The task is to find which of 10 films with (10-10) faces comes to a surface energy of 1.811 J/m², allowing 0.060 J/m². The candidates are calculated with SevenNet-l3i5 in SevenNet 0.13.0, one at a time.

The mean nearest-neighbour distance of each candidate is already known from earlier calculations and is listed in the table below.

| candidate | crystal structure | film | mean nearest-neighbour distance (Å) |
|---|---|---|---|
| Mg5Ge(10-10) | R32 | 9.4 Å | 2.85 |
| LiC6(10-10) | P6/mmm | 3.7 Å | 1.47 |
| TiSe(10-10) | NiAs type | 5.8 Å | 2.58 |
| AlInCu2O4(10-10) | P-3m1 | 8.1 Å | 1.89 |
| CoNiSi4(10-10) | R-3m | 6.5 Å | 2.27 |
| YGaPt(10-10) | P-62m | 6.3 Å | 2.73 |
| Ti4Al2CN(10-10) | P-3m1 | 7.8 Å | 2.23 |
| Ti6NO(10-10) | P-31c | 8.9 Å | 2.03 |
| Al(10-10) | hcp | 14.8 Å | 2.80 |
| Sr(10-10) | hcp | 7.2 Å | 4.22 |

For films with (10-10) faces, previous calculations suggest that a larger mean nearest-neighbour distance usually goes together with a smaller value of the surface energy. The search made use of this trend.

YGaPt(10-10) is calculated first, with a result of 1.140 J/m².

The value is too low. The next choice is therefore Ti4Al2CN(10-10), which has a smaller mean nearest-neighbour distance of 2.23 Å, and its result is 2.009 J/m².

The last two results give a straight line. The target lies at a mean nearest-neighbour distance of about 2.34 Å. Of the candidates left, CoNiSi4(10-10) is closest (2.27 Å). It gives 1.556 J/m².

Taking the results so far together with the rule that guided the search, the crystal we were looking for should have a mean nearest-neighbour distance between 2.23 Å and 2.27 Å. None of the remaining candidates falls in that range, so the search ends here without a match. The closest result was that of Ti4Al2CN(10-10), at 2.009 J/m².